# Crystals of space group P3m1: search by volume per atom

This page follows a search among 12 crystals of space group P3m1 for a volume per atom of 13.4 Å³, within 0.6 Å³. Each candidate gets its own PBE calculation in SIESTA 5.4.2. The following table gives the mean atomic mass, known in advance, for each candidate.

| candidate | mean atomic mass (u) |
|---|---|
| Al4Ga2As5P | 54.4 |
| Ni2PtIrSi2 | 93.5 |
| GaAuO2 | 74.7 |
| Zn3SnO4 | 47.4 |
| Li2CuN | 22.9 |
| Cd3Hg3Se2S4 | 102.1 |
| SiGe5Sn2 | 78.6 |
| Zn6TeSeS4 | 60.6 |
| Hg2PBr | 128.0 |
| Al4Ni3Cu2Pt | 60.6 |
| In2Au3SnBi3 | 174.0 |
| LuCuIN | 94.9 |

We choose candidates using a trend from earlier results for crystals of space group P3m1: where the mean atomic mass is higher, the volume per atom is mostly larger.

For Al4Ga2As5P, the first candidate, we get 23.6 Å³. The result is too high. Next comes Li2CuN, whose mean atomic mass is lower at 22.9 u, and it yields 11.3 Å³. We need a higher result, so we take Zn3SnO4, with a higher mean atomic mass of 47.4 u. The calculation gives 13.7 Å³. That makes this crystal the one we want, and we stop here.